The question here is which biaxial strain in the (11-20) plane gives AlGaIn2O6 (R3) a minimum direct gap of 2.225 eV, within 0.009 eV, and we settled it with PBE+D3 calculations in CP2K. The crystal structures had been relaxed beforehand with PBEsol. The available runs are restricted to -0.75, 0, +0.75 and +1.5 %, and intermediate settings were not computed.

Starting at 0 %, we obtain 2.191 eV.

That falls short of the target. To learn which way to move, we ran a second calculation at +0.75 %, with a result of 2.126 eV.

The value moved away from the target, and the next run was therefore at −0.75 %, on the opposite side. It gives 2.227 eV.

That settles it: −0.75 % gives 2.227 eV, which meets the target.

To reach exactly 2.225 eV, the interpolated setting would be about −0.708 %.

The table below lists all runs described above, in the order in which they were made.

```
strain (%)  minimum direct gap (eV)
0                             2.191
0.75                          2.126
−0.75                         2.227
```